The volume per atom of Hf2Ti3NbC6 (C2/m) depends on the biaxial strain in the (001) plane. We look for the biaxial strain in the (001) plane that gives 10.968 Å³, within 0.030 Å³. For this we run PBE calculations in GPAW. The calculations can be done only at -3.6, -2.4, -1.2 and 0 %.

The first run is at -3.6 %. It gives 10.591 Å³. The last result was too low. The next step follows from the fact that stretching a crystal usually gives it more volume. We therefore try -1.2 %. The run gives 10.988 Å³. The tolerance is met. The search took two runs in total.